The task is to find the share of Si replaced by Ge at which Si2N2O (Cmc2_1) has a band gap of 4.88 eV. A deviation of 0.10 eV is allowed. Each run uses r2SCAN+D3(BJ) in the unnamed code. Before these calculations, all structures were relaxed with r2SCAN. The calculations can be done only at 0, 25, 50, 75 and 100 %.

The first run is at 0 %. It gives 5.61 eV.

The first run used the setting at one end of the range, and its result was too high. Only settings on one side of it are left. The next run uses 25 %. It gives 4.89 eV. The tolerance is met. The search took two runs in total.